Target: a maximum zone-centre phonon frequency without LO shift of 205 cm⁻¹, give or take 4 cm⁻¹. Candidates: 13 crystals of the Cu3Au type. Method: MACE-MPA-0 in MACE 0.3.16, one crystal per run.

Each candidate with its mean atomic mass, which we already have:

```
candidate  mean atomic mass (u)
LaGa3                      87.0
Cu3Ag                      74.6
TaMo3                     117.2
Ir3W                      190.1
FeCu3                      61.6
FePd3                      93.8
FeNi3                      58.0
TaAg3                     126.1
FePt3                     160.3
La3In                     132.9
Ir3Si                     151.2
Ti3Hg                      86.0
TiPt3                     158.3
```

Earlier results for crystals of the Cu3Au type show that those with a higher mean atomic mass mostly have a lower maximum zone-centre phonon frequency without LO shift. That guides the choice here.

We start with FeCu3, which gives 226 cm⁻¹.

The result is above the target, so we move to a higher mean atomic mass. Ti3Hg has 86.0 u and gives 167 cm⁻¹.

Linear estimate from the last two results: a mean atomic mass of about 70.3 u. The closest remaining candidate is Cu3Ag (74.6 u). Result: 207 cm⁻¹.

This crystal meets the condition, and the search ends here.